The aim is a strain normal to the plane of 0.13 % (tolerance 0.03 %) for Ge2N2O (Cmc2_1), to be reached by varying the biaxial strain in the (001) plane. Calculations use PBEsol in GPAW 26.7.0. Runs can be carried out only at -1.6, -0.8, +0.8 and +1.6 %, with no intermediate settings.

Starting from +1.6 %, the calculation gives -0.34 %. -0.8 % is chosen next because the value is too low and a crystal that is stretched in a plane usually gets thinner across it. This run gives 0.14 %. This value falls inside the tolerance, which concludes the search.